Biaxial strain in the (10-10) plane as a control on the strain normal to the plane of TiVO3 (R3c)

Goal: a strain normal to the plane of -0.928 % for TiVO3 (R3c), within 0.200 %, by choice of biaxial strain in the (10-10) plane. The runs are done with PBE in VASP. The calculations can be set up for the following settings and no others: -2, -1, +1 and +2 %.

The search begins at +2 %, with a result of -1.963 %. So far the result is too low. We know that a crystal that is stretched in a plane usually gets thinner across it. This points to +1 % as the next setting, which gives -1.002 %. The value is close enough to the target, so the search ends after two runs.